In this section I try to find which of 12 crystals of space group Cm has a mean nearest-neighbour distance of 2.1354 Å to within 0.0300 Å, calculating the mean nearest-neighbour distance of one candidate after another with r2SCAN in VASP 6.6.1.

The following table gives the mean atomic mass of each candidate, which was known before the search.

```
candidate    mean atomic mass (u)
NbSi7C8                        24
Si7Ge3C2                       37
AlGa2In3P6                     58
Ga4P3N                         48
Cd7Te5SeS                     110
TaReWP3                       107
Ag2HgSnSe3S                   101
AlGaIn8Sb10                   112
AlIn5Sb6                      111
Si2Sn3                         82
GaAgTeSe                       96
Hf2TaNbWC5                     87
```

Since earlier results for crystals of space group Cm show that a higher mean atomic mass generally comes with a larger mean nearest-neighbour distance, this was used as a guide in the search.

The first calculation was done for Ag2HgSnSe3S, and the result is 2.5284 Å.

This is too high, so the next candidate should have a lower mean atomic mass: AlGa2In3P6, with a mean atomic mass of 58 u, which gives 2.4087 Å.

The value is above the target, so the search moves to a candidate with a lower mean atomic mass. This is NbSi7C8, whose mean atomic mass is 24 u, and it gives 1.8967 Å.

A linear estimate from the last two results places the target near a mean atomic mass of 40 u. Among the candidates left, Si7Ge3C2 is closest at 37 u, and its result is 2.1318 Å.

This value is sufficiently close to the target, so this crystal is the one the search was aiming for.